**Solution: choosing the strain along [010] under uniaxial stress that gives FeCoNiPd (Pmmm) its wanted Fermi velocity**

For FeCoNiPd (Pmmm), find the strain along [010] under uniaxial stress at which the Fermi velocity comes to 3.43 ×10⁵ m/s within 0.01 ×10⁵ m/s. Each run is a calculation with PBE in FLEUR MaX-R8.1. The crystal structures were relaxed beforehand with another method, PBEsol. Runs can be done only at -3, -1.5, 0, +1.5 and +3 %.

To begin, 0 % is tried, giving 3.47 ×10⁵ m/s. The result lies above the target. To find the direction, a second run is made at -1.5 %: 3.51 ×10⁵ m/s. By a linear estimate from the last two runs, the target lies near +1.5 %. The closest setting available, +1.5 %, gives 3.45 ×10⁵ m/s. From the last two runs, a linear estimate gives about +2.5 %. Of the settings available, +3 % is nearest: 3.43 ×10⁵ m/s. Here the result meets the target of 3.43 ×10⁵ m/s within the tolerance, and the search is finished.